PBEsol calculations in the unnamed plane-wave code, one candidate at a time, seek an ionisation energy of 8.80 eV (within 0.07 eV) among 10 films that contain silver. The table lists the mean nearest-neighbour distance of each candidate, as obtained in earlier calculations.

```
candidate,crystal structure,film,mean nearest-neighbour distance (Å)
Al2CuAgTe4(100),I-42m,12.1 Å,2.557
AlAgHg2S4(100),I-42m,11.5 Å,2.324
InAgS2(110),Pna2_1,10.6 Å,2.409
LiAgF4(001),P2_1/c,8.1 Å,1.855
TlAgSe(010),Pnma,4.6 Å,2.680
AlGaAg2As2I2(100),C2,15.3 Å,2.498
Li7La3Ag2Bi6(10-10),–,"12 Å, Ag at the surface",2.846
AgSbS(100),Pnma,6.2 Å,2.431
Ag2O3(110),Fdd2,12.1 Å,1.981
AlAgO2(10-10),P6_3/mmc,10.0 Å,1.931
```

Among films that contain silver, those with a larger mean nearest-neighbour distance have mostly had a lower ionisation energy in earlier results, and the choice of candidates follows this.

The first candidate is InAgS2(110), with an ionisation energy of 5.87 eV.

Too low. Next is LiAgF4(001), whose mean nearest-neighbour distance is smaller at 1.855 Å, giving 8.79 eV.

This crystal meets the target 8.80 eV within the tolerance and ends the search after two runs.